To find a crystal among 16 crystals that contain sulfur with a minimum direct gap of 1.276 eV (within 0.090 eV), candidates were calculated one after another at the WC level using PySCF. All calculations were carried out on structures that had been relaxed beforehand using r2SCAN. For every candidate, the mean atomic mass was available beforehand and is given below.

\begin{tabular}{lrr}
\hline
candidate & structure & mean atomic mass (u) \\
\hline
Cd2HgS3 & P3m1 & 86.93 \\
AgHgSI & Pmma & 116.86 \\
ZnS & zinc blende & 48.72 \\
TaCuS3 & Pnma & 68.14 \\
K2As4S7 & C2/c & 46.33 \\
CdPbS2 & P3m1 & 95.93 \\
K2P4S7 & C2/c & 32.81 \\
ZnHgS2 & P6\_3mc & 82.52 \\
CaS & rock salt & 36.07 \\
SnS2 & Fd-3m & 60.94 \\
K2S & antifluorite & 36.75 \\
ZnAlInTe2S2 & C2 & 75.21 \\
ZnS & P6\_3mc & 48.72 \\
Ba2TeS & R-3m & 108.58 \\
InAgS2 & Pna2\_1 & 71.70 \\
K2Sb4S7 & C2/c & 60.74 \\
\hline
\end{tabular}

Among crystals that contain sulfur, a higher mean atomic mass has mostly gone with a smaller minimum direct gap in earlier results, and the choice of candidates is guided by this. The search starts with ZnS (P6_3mc), which yields a minimum direct gap of 1.983 eV. The value lies above the target, and the next candidate, TaCuS3, has a higher mean atomic mass of 68.14 u. It yields 0.478 eV. On a linear estimate, the target should be met at a mean atomic mass near 57.84 u. K2Sb4S7, with a mean atomic mass of 60.74 u, is the nearest of the remaining crystals and gives 1.644 eV. On a linear estimate from the two most recent results, the target corresponds to a mean atomic mass near 63.08 u. The closest remaining candidate is SnS2, at 60.94 u. Its result is 1.255 eV. This crystal is therefore the one that was looked for, and the search ends after four runs.